The aim here is to find the thickness of a film with (110) faces at which the band gap of CdTe (zinc blende) comes to 1.475 eV, within 0.040 eV. Each step is an LDA calculation run in PySCF 2.15.1. Before these calculations, the structures were relaxed using PBE, which is not the method used for the values here. Calculations are available only at 4.7, 7, 9.4 and 11.7 Å, so the answer has to be one of these settings.

Starting at 4.7 Å, we find 2.036 eV.

Too high at the outermost setting: the remaining candidates all lie on one side. Moving to 9.4 Å, we obtain 1.374 eV.

The target is bracketed by 4.7 Å and 9.4 Å, so we run at 7 Å next and find 1.481 eV.

We have thus reached 1.475 eV within the tolerance, and the search finishes here.